### Finding the pressure that gives Li2TaNbO6 (Fm-3m) a chosen minimum direct gap

PBEsol calculations in VASP 6.6.1 are used to find the pressure at which the minimum direct gap of Li2TaNbO6 (Fm-3m) equals 1.96 eV to within 0.01 eV. Runs are available at 0, 2.5, 5, 7.5 and 10 GPa and at no other settings.

The search opens with a run at 0 GPa, which gives 1.94 eV. With the starting setting at the edge of what is available and its result below the target, the search can only proceed in one direction. It moves to 5 GPa, where the calculation returns 1.99 eV. Drawing a straight line through the last two points puts the target near 2.0 GPa. We run the closest available setting, 2.5 GPa, and obtain 1.97 eV. With this result inside the tolerance, we stop after three runs.